## Adjustment of share of S replaced by Se to set the volume per atom of ZrS2 (CdI2 type)

Question: at which share of S replaced by Se does the volume per atom of ZrS2 (CdI2 type) reach 24.690 Å³, within 0.100 Å³? The answer is obtained from HSE06+D3 calculations in VASP. Calculations are available only at 0, 16.7, 50, 83.3 and 100 %.

The search begins at 0 % with a result of 23.186 Å³. The value from the first run, taken at the outermost setting, was too low. This left one side of the range open, and 50 % was tried next, with the result 24.669 Å³. This satisfies the tolerance for the target value 24.690 Å³, and the search ends after two runs.